The question here is the biaxial strain in the (001) plane at which K2SnCl6 (Fm-3m) attains an in-plane stress of -0.6 GPa, within 0.1 GPa, and it is answered by calculations with r2SCAN in VASP. Runs could be performed at -2, -1, +1 and +2 % and at no other settings.

The first run, at -1 %, gives -0.3 GPa.
Here the value was too high, and more stretching needs more tensile stress. The next setting chosen on that basis was -2 %, giving -0.6 GPa.
The result falls within the tolerance, which concluded the search.